The question is which of 14 crystals of space group R3m that contain oxygen has a longitudinal speed of sound of 4.58 km/s, within 0.10 km/s. The longitudinal speed of sound is calculated with SevenNet-l3i5 in SevenNet, one candidate after the other.

The mean atomic mass is already known for each candidate:

\begin{tabular}{lr}
\hline
candidate & mean atomic mass (u) \\
\hline
ZrHfPb2O6 & 78.0 \\
MgGa3InCdO8 & 42.0 \\
Mg3AlGaO6 & 24.1 \\
MnGaInO4 & 43.4 \\
Mg2Zn3O5 & 32.5 \\
HgGeSnO & 102.0 \\
Mg3AlInO6 & 28.2 \\
Mg3Al2O6 & 20.3 \\
HfPbO2F2 & 75.9 \\
KNaNb2O6 & 34.4 \\
BaSrTi2O6 & 41.7 \\
CdCuO2 & 52.0 \\
ScZnAlO4 & 28.8 \\
ZrTiSn2O6 & 47.3 \\
\hline
\end{tabular}

Among crystals of space group R3m that contain oxygen, a higher mean atomic mass mostly goes with a lower longitudinal speed of sound. Earlier results show this, and the search uses it.

The search begins with Mg3Al2O6, which gives 8.52 km/s. Too high. We pick a candidate with a higher mean atomic mass, ZrHfPb2O6 (78.0 u). The result is 4.67 km/s. This is the crystal the search looked for.